Which of 13 crystals of space group P-3m1 has an effective electron mass of 0.16 mₑ, within 0.02 mₑ? We calculate the effective electron mass one candidate at a time with r2SCAN in the unnamed plane-wave code.

From earlier calculations, the minimum direct gap of each candidate is already known:

```
candidate   minimum direct gap (eV)
Mg2GeO4                       4.300
Ba3Zr2TiO9                    3.205
CaCu2Te2                      1.505
AlGaCu2O4                     2.648
Ag3Br2Cl                      1.588
CaCu2Se2                      1.174
Zr2GeO6                       2.774
AlInCu2O4                     1.827
Ag3IBr2                       1.369
Mg2PbSe2S                     2.166
ScInCu2O4                     1.565
GaInN2                        1.110
Ba2Ti3PbO9                    2.457
```

Among crystals of space group P-3m1, a larger minimum direct gap has mostly gone with a larger effective electron mass in earlier results, and this guides which candidate we try.

The first candidate is Mg2GeO4, with an effective electron mass of 0.40 mₑ.

The last value is too high. A smaller minimum direct gap points to Ba3Zr2TiO9, at 3.205 eV, which gives 0.69 mₑ.

The result for Ba3Zr2TiO9 moved away from the target, against the rule of thumb, so the minimum direct gap is not all that counts. The search goes on. Being too high, this led us to a candidate with a smaller minimum direct gap, namely Ag3Br2Cl (1.588 eV), for which the calculation gives 0.24 mₑ.

The linear estimate from the last two results points to a minimum direct gap near 1.301 eV. The nearest remaining crystal is Ag3IBr2 (1.369 eV), which gives 0.21 mₑ.

The value is above the target. A smaller minimum direct gap is therefore sought, and CaCu2Se2 (1.174 eV) is calculated next, giving 0.15 mₑ.

That matches the target within the tolerance. This crystal is the one we were looking for.